**Locating a given defect formation energy among fluorine vacancies**

To identify which of 11 fluorine vacancies had a defect formation energy of 5.0 eV within 0.2 eV, the candidates were calculated individually with PBEsol in Quantum ESPRESSO. Previously calculated values of the maximum shift of a host atom for the candidates were as follows.

| candidate | crystal structure | defect | max. shift of a host atom (Å) |
|---|---|---|---|
| Li4NF | I4_1/a | F vacancy, cell of 23 atoms | 0.0 |
| FeF2 | P4_2/mnm | F vacancy, cell of 23 atoms | 0.1 |
| K2GeF6 | P-3m1 | F vacancy, cell of 26 atoms | 0.2 |
| CsBrF4 | Immm | F vacancy (site 1 of 3), cell of 23 atoms | 0.2 |
| AlF3 | R-3c | F vacancy, cell of 31 atoms | 0.1 |
| RbMgF3 | P6_3/mmc | F vacancy (site 2 of 2), cell of 29 atoms | 0.1 |
| CsKF2 | P4/mmm | F vacancy (next to 4 Cs and 2 K), cell of 31 atoms | 0.2 |
| CsF | rock salt | F vacancy, cell of 31 atoms | 0.1 |
| PdF3 | R-3c | F vacancy, cell of 31 atoms | 0.2 |
| Y2PF3 | Cmmm | F vacancy (site 1 of 2), cell of 23 atoms | 0.2 |
| BaPbF6 | R-3m | F vacancy, +1.6% biaxial strain in the (0001) plane, cell of 23 atoms | 0.4 |

Earlier results for fluorine vacancies showed that those with a larger maximum shift of a host atom mostly had a lower defect formation energy, and this guided the choice of candidates. The first candidate was the F vacancy in BaPbF6, whose defect formation energy came out as 2.8 eV. Being too low, the result led to the choice of the F vacancy in K2GeF6, a crystal with a smaller maximum shift of a host atom of 0.2 Å, which yielded 4.9 eV. With this result the search was complete, as the crystal met the target.